Which of 14 crystals that contain vanadium has a maximum zone-centre phonon frequency without LO shift of 141.60 cm⁻¹, within 20.00 cm⁻¹? We calculate the maximum zone-centre phonon frequency without LO shift one candidate at a time with SevenNet-0 in SevenNet.

Earlier calculations provide the volume per atom for every candidate, as summarised below.

```
candidate	volume per atom (Å³)
VW2N3 (P-6m2)	9.957
Ca2VCoO6 (P4/mmm)	10.995
HfVW (Imma)	17.440
ZrV2 (cubic Laves)	16.611
Ta2VRu3Si3 (Amm2)	14.596
V2CoRuSi2 (R-3m)	14.575
Na2VFeO4 (C2/m)	11.025
VCo2Ge (Heusler)	12.063
VMnAlB2 (Amm2)	9.664
Zr2VCN2 (P-3m1)	11.438
VMo3Si4Ge4 (Imm2)	14.297
SrCaV2O6 (P4/mmm)	11.681
TaVSi4 (C2/m)	13.893
VWN2 (Imm2)	9.585
```

For crystals that contain vanadium, earlier results indicate that the maximum zone-centre phonon frequency without LO shift is mostly lower where the volume per atom is larger, and the search made use of this.

The search starts with VMo3Si4Ge4, for which the maximum zone-centre phonon frequency without LO shift is 295.47 cm⁻¹.

The result is above the target, so ZrV2, with a larger volume per atom of 16.611 Å³, is calculated next and gives 148.93 cm⁻¹.

Since this result lies within the tolerance, the crystal is the one sought, and no further candidates were needed.